## Selecting a crystal from crystals of space group I-4 by its band gap

The task is to find, among 11 crystals of space group I-4, a crystal with a band gap of 1.81 eV to within 0.09 eV. Each candidate is calculated in turn with PBEsol in VASP.

Values of the mean nearest-neighbour distance from earlier calculations are available for all candidates and appear in the table that follows.

| candidate | mean nearest-neighbour distance (Å) |
|---|---|
| VBi2SbO8 | 1.918 |
| VBi2PO8 | 1.771 |
| Sn9C | 2.514 |
| LiIn2AgTe4 | 2.745 |
| VBi2AsO8 | 1.843 |
| ZnGaInTe4 | 2.667 |
| ZnAlGaSe4 | 2.416 |
| ScTlAg2S4 | 2.473 |
| Be2SiSnSb4 | 2.499 |
| Si4PbC5 | 1.922 |
| AgGeBO4 | 1.640 |

Earlier results for crystals of space group I-4 show that those with a larger mean nearest-neighbour distance mostly have a smaller band gap, and this guided the choice of candidates.

We begin with ScTlAg2S4, which gives 0.82 eV.

The result is below the target, so Si4PbC5, with a smaller mean nearest-neighbour distance of 1.922 Å, is calculated next and gives 1.84 eV.

With 1.84 eV, Si4PbC5 meets the target of 1.81 eV, and the search ends after two runs.